# Locating a target formation energy within crystals that contain scandium

This search determines which of 11 crystals that contain scandium reaches a formation energy of -1.458 eV/atom within 0.100 eV/atom. The formation energy is obtained with LDA in VASP, for one candidate per run. For each candidate, the volume per atom from earlier calculations is as follows.

| candidate | structure | volume per atom (Å³) |
|---|---|---|
| ScInSi2O7 | C2 | 11.512 |
| ScGe2SbTe5 | P3m1 | 27.570 |
| KSc3VP4 | P-43m | 25.785 |
| YSc2AlGaIn3N8 | Cm | 11.286 |
| Sc2GeTeS3 | Imm2 | 21.355 |
| Y2ScGaN4 | R-3m | 11.984 |
| ScInCdO4 | R3m | 13.321 |
| YSc2N3 | C2/m | 11.943 |
| ScZnGaO4 | R3m | 10.946 |
| GdSc | CsCl type | 25.465 |
| ScZnAlO4 | Imma | 10.332 |

Among crystals that contain scandium, a larger volume per atom has mostly gone with a higher formation energy in earlier results. The next candidate is chosen on this basis.

Run 1, ScZnGaO4: -2.704 eV/atom. The value is too low. Sc2GeTeS3, with its larger volume per atom of 21.355 Å³, is calculated next and yields -1.240 eV/atom. To lower the result, ScInCdO4 is chosen, whose volume per atom is smaller (13.321 Å³). Its value is -2.387 eV/atom. Outcome: no match. Expected range of volume per atom, derived from the results so far and the search rule: 13.321 Å³ to 21.355 Å³. Untried candidates within this range: none. Closest computed value: -1.240 eV/atom, for Sc2GeTeS3. Runs performed: three runs.